**Finding the strain along [111] under uniaxial stress that gives Cu4SO (P-43m) a chosen uniaxial stress**

For Cu4SO (P-43m), the question is at which strain along [111] under uniaxial stress the uniaxial stress reaches 0.546 GPa, within 0.070 GPa. Calculations with PET-OMAD-S+D3(BJ) in UPET answer it one run at a time. The calculations can only be carried out at a fixed set of settings, namely -2, -1, +1 and +2 %.

Starting at -1 %, the calculation returns 0.354 GPa. Since the result lies below the target and one run says nothing about the trend, a second run follows at +1 %. The result is -0.838 GPa. The wrong direction, as it turned out. A run at -2 %, on the other side, yields 0.686 GPa. Here the search comes up empty. The results for -2 % and -1 % lie on either side of 0.546 GPa, and there is no setting between them to try. Neither is within the tolerance, though -2 % is the closer one, with 0.686 GPa. Joining the two results with a straight line gives an estimate of about -1.6 %.